## Matching a target band gap among crystals that contain aluminium

Among 14 crystals that contain aluminium, one with a band gap of 0.726 eV, within 0.100 eV, was sought. Candidates were calculated one after another with HSE06, using VASP 6.6.1. All crystals were taken in structures that had already been relaxed with rev-vdW-DF2.

For all candidates, the mean atomic mass was known beforehand:

```
candidate,structure,mean atomic mass (u)
AlGaB2Sb4,Pmm2,75.7
AlCoBi2O6,Pmm2,60.0
AlBN2,C2/m,16.5
AlBPN,P3m1,20.7
AlBSbN,P3m1,43.4
AlN,P6_3/mmc,20.5
Al2PI,P-6m2,53.0
AlBAsN,P3m1,31.7
AlB2N3,Fmm2,15.1
AlB2N3,P6_3/mmc,15.1
Al2PCl,P-6m2,30.1
AlInBN3,P3m1,32.4
Al3B5As8,Pmm2,45.9
AlGe2SbS5,P3m1,50.5
```

In earlier results for crystals that contain aluminium, those with a higher mean atomic mass tended to have a smaller band gap. Candidates were chosen with this in mind.

The first candidate was AlB2N3 (Fmm2), whose band gap came out as 3.553 eV.

Since the value exceeded the target, the next candidate was AlGe2SbS5, with a higher mean atomic mass of 50.5 u. Its result was 0.675 eV.

This was the crystal sought, and the search ended after two runs.